Finding a crystal with a set density of states near the Fermi level among crystals of space group P-3m1 that contain ruthenium

Using PBEsol in VASP, I calculate the density of states near the Fermi level of one candidate at a time, looking among 8 crystals of space group P-3m1 that contain ruthenium for a value of 1.408 states/eV per atom within 0.040 states/eV per atom. The geometries come from an earlier relaxation with PBE. The mean atomic mass is already known for each candidate, as listed below.

| candidate | mean atomic mass (u) |
|---|---|
| MnCo2RuSn2 | 85 |
| Cu2Ru3 | 86 |
| Ni2Ru3 | 84 |
| MnCo2RuPb2 | 115 |
| Co2Ru3 | 84 |
| MnCo2RuSi2 | 55 |
| MnCo2RuGe2 | 70 |
| Pt2Ru3 | 139 |

I rely on a trend from earlier results for crystals of space group P-3m1 that contain ruthenium: those whose mean atomic mass is higher mostly have a density of states near the Fermi level that is higher. Starting with MnCo2RuGe2, I obtain 0.448 states/eV per atom. The result is below the target. Next is MnCo2RuPb2, whose mean atomic mass is higher at 115 u. It gives 0.549 states/eV per atom. Below the target, so the next candidate should have a higher mean atomic mass. Pt2Ru3, at 139 u, gives 1.413 states/eV per atom. The result is close enough to 1.408 states/eV per atom. I take this crystal as the answer.